Adjustment of pressure to reach a chosen lattice parameter c for In2TeSe (P4/mmm)

At which pressure the lattice parameter c of In2TeSe (P4/mmm) reaches 7.429 Å, within 0.020 Å, is determined below by a series of PBEsol calculations in Quantum ESPRESSO 7.5. The available runs are restricted to the settings 0, 1.5, 3 and 6 GPa.

The first run, at 0 GPa, gives 7.649 Å. The last value was too high. Because pressure usually shortens the lattice parameters, the search continued at 1.5 GPa, where the value is 7.534 Å.

The last two results, joined by a straight line, reach the target at roughly 2.9 GPa. At 3 GPa, the nearest available setting, the result is 7.418 Å. The value is within the tolerance of the target, so the search stops here, after three runs in total.

The runs described above are listed below in the order in which they were performed.

```
pressure (GPa)  c (Å)
0               7.649
1.5             7.534
3               7.418
```